At what biaxial strain in the (110) plane does the mean nearest-neighbour distance of Fe2CoNi (P4/mmm) reach 2.3538 Å, to within 0.0050 Å? We answer this with calculations using PBEsol in VASP. Calculations can only be run at the following settings: -4.5, -3, -1.5 and 0 %.

A first run at 0 % yields 2.4267 Å.
At this stage the value is too high. We know that stretching a crystal usually moves its atoms apart, so we move to -1.5 % and obtain 2.3906 Å.
A linear estimate from the last two runs puts the target at about -3.0 %. The nearest setting we can use is -3 %, giving 2.3546 Å.
As this falls within the tolerance, we stop the search, having made three runs in total.

The runs discussed so far are summarised below, in the order in which they were performed.

<table>
<tr><th>strain (%)</th><th>mean nearest-neighbour distance (Å)</th></tr>
<tr><td>0</td><td>2.4267</td></tr>
<tr><td>-1.5</td><td>2.3906</td></tr>
<tr><td>-3</td><td>2.3546</td></tr>
</table>